**The biaxial strain in the (010) plane that brings NaLiB2F8 (Amm2) to the wanted in-plane stress**

You want to know what biaxial strain in the (010) plane brings the in-plane stress of NaLiB2F8 (Amm2) to 0.3 GPa, give or take 0.1 GPa. I find out with PET-MAD-S 1.6 in UPET 0.3.1. Keep in mind that the setup allows -1, -0.5, +0.5 and +1 % and nothing else.

I start at +1 % and get 0.5 GPa.
The value so far is too high. Since more stretching needs more tensile stress, I move to +0.5 %, which gives 0.2 GPa.
That result is close enough to 0.3 GPa, and the search ends after two runs.
Interpolating between the results, I estimate exactly 0.3 GPa at about +0.667 %.